## Step by step: choosing the strain along [100] under uniaxial stress for a wanted density in TiO2 (Pnma)

Our goal was a density of 2.90 g/cm³, within 0.01 g/cm³, for TiO2 (Pnma). The question was which strain along [100] under uniaxial stress gave this, and we found out by calculation with PET-MAD-S 1.6 in UPET. We could only run calculations at -4.5, -3, -1.5 and 0 %, so we limited the search to these settings.

As a starting point we chose 0 %. The result was 2.77 g/cm³. We were too low at this stage. Since stretching a crystal usually lowers its density, we moved to -1.5 %, on the side that should correct this. That run gave 2.82 g/cm³. A linear estimate from the last two runs put the target near -3.9 %. We used -4.5 %, the closest setting we could take, and obtained 2.90 g/cm³. This was within the tolerance, so the search stopped here.